### A crystal with a chosen density of states near the Fermi level among crystals of space group R-3m that contain sulfur

We looked for a crystal among 14 crystals of space group R-3m that contain sulfur whose density of states near the Fermi level is 0.65 states/eV per atom, within 0.03 states/eV per atom, calculating one candidate at a time using PBEsol in VASP 6.6.1. For reference, here is the mean nearest-neighbour distance of every candidate, taken from previous calculations.

```
candidate  mean nearest-neighbour distance (Å)
Co3PtGeS2                               2.2598
NaSnS2                                  2.7517
Ni2SeS                                  2.3390
Rh3Pb2S2                                2.4560
TaHgS2                                  2.6674
ZrTiS4                                  2.4828
Bi2S3                                   2.7177
Ti3Pb2S2                                2.5287
Fe2SO                                   2.1798
Sc2Ni3S2                                2.2969
Zn4SnS5                                 2.5453
Pd3Bi2S2                                2.4867
Hg4SnS5                                 2.7055
Cd4SnS5                                 2.7176
```

Earlier results for crystals of space group R-3m that contain sulfur show that those with a larger mean nearest-neighbour distance mostly have a lower density of states near the Fermi level. This guides the choice of the next candidate.

The search begins with Cd4SnS5, which gives 0.10 states/eV per atom.

Below the target, so the search turns to a smaller mean nearest-neighbour distance. For Ni2SeS, with a mean nearest-neighbour distance of 2.3390 Å, the result is 0.64 states/eV per atom.

That matches the target of 0.65 states/eV per atom, and the search ends with this crystal.